Which of 10 crystals that contain chlorine has a density of states near the Fermi level of 0.21 states/eV per atom, to within 0.04 states/eV per atom? Calculations with PBE+D3(BJ) in Quantum ESPRESSO, one candidate at a time, answer this. From previous calculations, the volume per atom of each candidate is as follows.

```
candidate,volume per atom (Å³)
CuCl2 (R-3m),19.509
CuSbI2Cl2 (P3m1),27.770
Bi4P3Cl3 (C2/m),25.034
Cd2SbCl (R3m),32.786
CuCl2 (C2/m),21.320
CuCl2 (P4/mmm),24.911
Cd2BiCl (R3m),34.166
InAuAsCl (P3m1),29.118
CuCl2 (fluorite),18.744
Hg2PCl (P3m1),28.428
```

Previous results for crystals that contain chlorine point to a trend: a larger volume per atom mostly comes with a lower density of states near the Fermi level. The search follows this trend.

The first candidate is InAuAsCl, and its density of states near the Fermi level comes out as 0.45 states/eV per atom. The result is too high. Choosing a larger volume per atom, we take Cd2SbCl, whose volume per atom is 32.786 Å³, and get 0.19 states/eV per atom. This is the crystal we were looking for, so the search ends here.